Picking out one of the crystals of four elements by its density

We're looking among 14 crystals of four elements for one with a density of 6.567 g/cm³, to within 0.080 g/cm³. We work through them one by one, using LDA in CP2K 2026.2. We already have the mean atomic mass for every candidate, listed below.

```
candidate    structure  mean atomic mass (u)
Y2MgP2Br2          R3m                 60.55
In3Ag3Te5Se         Cm                115.42
InGe2SbTe5         R3m                113.32
GaInSbN           P3m1                 80.08
AlInBiP             Pm                 95.44
Ga2InBiP2         P3m1                 87.53
Bi2Sb2Te3S3        R3m                114.05
Cd2Sn2TeSe3     P4/mmm                103.34
Al3GaInSb5          Pm                 87.43
Mo4Te2SeS5          Pm                 73.19
AlGa2SbAs2          Cm                 73.01
Al2InAsN4        P-42m                 37.47
SiGeSnC3            Cm                 42.58
InGaZnO4           R3m                 44.85
```

In crystals of four elements, the trend from earlier results is that the density is mostly higher where the mean atomic mass is higher. We'll let that guide the choice.

1. The first candidate is SiGeSnC3, which gives 5.789 g/cm³.
2. This is too low. A crystal with a higher mean atomic mass is next. This is Y2MgP2Br2, with a mean atomic mass of 60.55 u. It gives 3.700 g/cm³.
3. So Y2MgP2Br2 took us further from the target, even though mean atomic mass said otherwise. Mean atomic mass is only a rough guide, and the search continues. Since the result is below the target, we pick Bi2Sb2Te3S3 with its higher mean atomic mass of 114.05 u. That gives 6.828 g/cm³.
4. Fitting a straight line through the last two results, we'd want a mean atomic mass of roughly 109.59 u. InGe2SbTe5 comes closest among the rest at 113.32 u. It gives 6.580 g/cm³.

So this is the crystal we were looking for.